At which pressure does Ti3AlN (Pm-3m) reach a mean nearest-neighbour distance of 2.209 Å, within 0.001 Å? We settle this with PBEsol+U calculations done in Quantum ESPRESSO 7.5. The calculations can be done at 0, 1.5, 3 and 6 GPa and at no other settings.

A first run at 0 GPa yields 2.235 Å.

Our current value was too high. Physics helps here: pressure usually brings the atoms closer together. That fixes the side of the next setting, 3 GPa, and the run there gave 2.222 Å.

Taking a straight line through the last two runs, we expect the target near 6.0 GPa. The run at 6 GPa, the nearest setting available, gives 2.209 Å.

This lies close enough to the target value of 2.209 Å, so no further runs are needed.